Finding the biaxial strain in the (001) plane at which LaVO3 (Pnma) reaches a target mean nearest-neighbour distance

The goal is a mean nearest-neighbour distance of 2.105 Å for LaVO3 (Pnma), within 0.001 Å, by adjusting the biaxial strain in the (001) plane. The runs below were done with SevenNet-0 in SevenNet. The set of settings is fixed at -1, -0.5, 0, +0.5 and +1 %, and runs outside that set are not possible.

Starting at 0 %, the calculation gives 2.101 Å. Since the result is too low and a single run cannot tell the direction, I checked +0.5 % as well. The result there is 2.097 Å. Fitting a straight line to the last two runs gives roughly -0.50 %. Taking the nearest available setting, -0.5 %, the result is 2.105 Å. That is within tolerance of the target, so the search stops here.

For reference, the table below lists every run from above in the order they were run.

```
strain (%),mean nearest-neighbour distance (Å)
0,2.101
0.5,2.097
-0.5,2.105
```